Which of 13 crystals of two elements has an elastic constant C11 of 167.3 GPa, within 20.0 GPa? We calculate the elastic constant C11 for one candidate at a time, with PBE in CP2K. Each candidate's volume per atom is known from earlier calculations and is shown below.

```
candidate,structure,volume per atom (Å³)
YP,rock salt,22.82
YB6,Pm-3m,9.83
Ge7C,P-43m,20.80
ZnCl2,I-42d,28.63
SiGe,P6_3mc,22.04
SiPb3,R3m,37.55
CaB6,Pm-3m,10.24
SnO2,Pa-3,11.79
InCd3,Cu3Au type,24.32
Ti3Au,Cu3Au type,16.86
MnCd,CsCl type,18.43
TiO2,P4_2/mnm,10.69
BN,zinc blende,5.97
```

Earlier results for crystals of two elements show that those with a larger volume per atom mostly have a lower elastic constant C11. We use this to guide the choice. Starting with YB6, we get an elastic constant C11 of 455.2 GPa. The result is above the target, so we move to a larger volume per atom. The crystal SiGe, at 22.04 Å³, gives 159.3 GPa. This is the crystal we were looking for.